For Cl (Cmce), we look for the pressure that brings the lattice parameter c to 7.854 Å, to within 0.040 Å, using HSE06+D3 calculations in VASP. The available settings are limited to 0, 1.5, 3 and 6 GPa.

The first run, at 6 GPa, gives 7.771 Å. The current value is too low. It is known that pressure usually shortens the lattice parameters, so 1.5 GPa is the sensible next setting. It gives 8.097 Å.

The results at 1.5 GPa and 6 GPa bracket the target. A run at 3 GPa, between them, gives 7.947 Å. No setting hits the target. 3 GPa and 6 GPa are neighbouring settings whose results bracket 7.854 Å, but neither is within tolerance. The closer one is 6 GPa, at 7.771 Å, and a straight line between the two results crosses 7.854 Å at about 4.6 GPa.